Can one of 14 elemental crystals reach a density of states near the Fermi level of 0.586 states/eV per atom? A match within 0.050 states/eV per atom counts. We test candidates one after another with PBE+D3, run in CP2K.

Past calculations have worked out the mean nearest-neighbour distance for each of these crystals. The table below collects them.

<table>
<tr><th>candidate</th><th>mean nearest-neighbour distance (Å)</th></tr>
<tr><td>In (Cmce)</td><td>2.893</td></tr>
<tr><td>Se (Pbam)</td><td>2.657</td></tr>
<tr><td>Se (Pm-3m)</td><td>2.815</td></tr>
<tr><td>Cu (fcc)</td><td>2.531</td></tr>
<tr><td>Zn (R-3m)</td><td>2.616</td></tr>
<tr><td>Bi (Pm-3m)</td><td>3.262</td></tr>
<tr><td>Ga (Cmce)</td><td>2.499</td></tr>
<tr><td>Ga (fcc)</td><td>2.969</td></tr>
<tr><td>Ca (bcc)</td><td>3.858</td></tr>
<tr><td>Ga (bcc)</td><td>2.900</td></tr>
<tr><td>Sn (R-3m)</td><td>3.095</td></tr>
<tr><td>Si (Pm-3m)</td><td>2.515</td></tr>
<tr><td>As (R-3m)</td><td>2.721</td></tr>
<tr><td>Lu (hcp)</td><td>3.340</td></tr>
</table>

Earlier results for elemental crystals show a pattern. Those with a larger mean nearest-neighbour distance mostly have a higher density of states near the Fermi level. This guides the choice of the next candidate.

First up is Si, with a density of states near the Fermi level of 0.419 states/eV per atom. Too low. Se (Pbam) has a larger mean nearest-neighbour distance, namely 2.657 Å, so it comes next. It gives 0.479 states/eV per atom. A straight line through the last two results puts the target at a mean nearest-neighbour distance of about 2.910 Å. Of the crystals left, Ga (bcc) comes closest, at 2.900 Å. It gives 0.407 states/eV per atom. The rule of thumb fails for Ga (bcc). Its result lies further off. Clearly the mean nearest-neighbour distance is not the only factor, so the search goes on. To bring the value up, we need a larger mean nearest-neighbour distance. Sn has 3.095 Å and gives 0.542 states/eV per atom. This is the crystal the search was looking for.